The goal is a volume per atom of 26.217 Å³, within 0.600 Å³, and the candidates are 11 crystals that contain phosphorus. Calculations with PBE+D3(BJ) in VASP are done for one candidate at a time. Each candidate's mean atomic mass is already available and is shown in the table below.

| candidate | structure | mean atomic mass (u) |
|---|---|---|
| Bi2PSe3 | P3m1 | 114.31 |
| Cd2SbPTe6 | Cm | 114.32 |
| ScB5P6 | Amm2 | 23.74 |
| Ca3P2O8 | R-3m | 23.86 |
| NbAgP2Se6 | C2 | 73.66 |
| P2CO5 | Imm2 | 19.24 |
| GaB5PN5 | Cm | 18.73 |
| BP | WC type | 20.89 |
| Al2B2PN3 | R3m | 18.57 |
| TaAgP2Se6 | C2 | 82.46 |
| TiPTe3 | R-3 | 92.33 |

Among crystals that contain phosphorus, a higher mean atomic mass has mostly gone together with a larger volume per atom in earlier results, and the search uses this to choose the next candidate. Starting with TaAgP2Se6, the calculated volume per atom is 23.183 Å³. This is too low, so the next candidate has a higher mean atomic mass: TiPTe3, whose mean atomic mass is 92.33 u. It gives 25.986 Å³. The result lies within the tolerance, which makes this the crystal the search set out to find.